### Selection from crystals of three elements on the basis of density

The task is to find which of 12 crystals of three elements has a density of 10.392 g/cm³, to within 0.300 g/cm³. The density is calculated for one candidate at a time with MACE-MPA-0 in MACE. The following table gives the known mean atomic mass for every candidate.

\begin{tabular}{lrr}
\hline
candidate & structure & mean atomic mass (u) \\
\hline
Cr3FeO6 & R3 & 31 \\
Sc2Sn2O7 & Fd-3m & 40 \\
CoAg2Bi & Heusler & 121 \\
TiRu6Mo & P-6m2 & 94 \\
Mn5ZnIr2 & Amm2 & 91 \\
In7Sb4P3 & Imm2 & 99 \\
ZrTa2N3 & C2/m & 83 \\
GaBAs2 & F-43m & 58 \\
TaCo6W & P-6m2 & 90 \\
MoSi4C5 & P3m1 & 27 \\
Co2NiSn & F-43m & 74 \\
Er2ZnSi & P4/mmm & 107 \\
\hline
\end{tabular}

In crystals of three elements, earlier calculations show the density tending to be higher when the mean atomic mass is higher. Candidates are chosen with this in mind.

The first calculation, for Er2ZnSi, yields 8.316 g/cm³. The value falls short of the target. We therefore moved to CoAg2Bi, whose mean atomic mass is higher at 121 u, and obtained 10.301 g/cm³. This is the crystal sought, and the search ends after two runs.